We want to find, among 9 films with (001) faces, one with an electron affinity of 3.34 eV, give or take 0.10 eV. Candidates are calculated one after another with HSE06 in VASP. For the structures, we used geometries relaxed with PBE.

From previous calculations, the band gap of each candidate is as follows.

```
candidate,crystal structure,film,band gap (eV)
V2Sn3O10(001),–,"8 Å, V at the surface",3.2
Si(001),diamond,"6.8 Å, H-capped",2.4
AlPO4(001),P2_1,4.5 Å,7.3
NaLuO2(001),I4_1/amd,7.5 Å,4.1
CsCl(001),rock salt,14.2 Å,5.8
ZrSiO4(001),I4_1/a,13.3 Å,5.7
Si2GeO6(001),–,"8 Å, Ge at the surface",2.9
Mg2ZnO3(001),Immm,4.5 Å,1.7
ScAlO3(001),Pnma,9.9 Å,5.1
```

The choice is guided by earlier results for films with (001) faces, in which candidates with a larger band gap mostly have a smaller electron affinity. We start with AlPO4(001), which gives 2.29 eV. Since the value is too low, a crystal with a smaller band gap comes next. That is CsCl(001), at 5.8 eV, and it yields 0.96 eV. Contrary to the rule of thumb, CsCl(001) takes us further from the target. The band gap evidently does not decide everything, and we carry on. Since the value is too low, a crystal with a smaller band gap comes next. That is Si(001), at 2.4 eV, and it yields 3.34 eV. That makes this the crystal we were after, and the search is complete.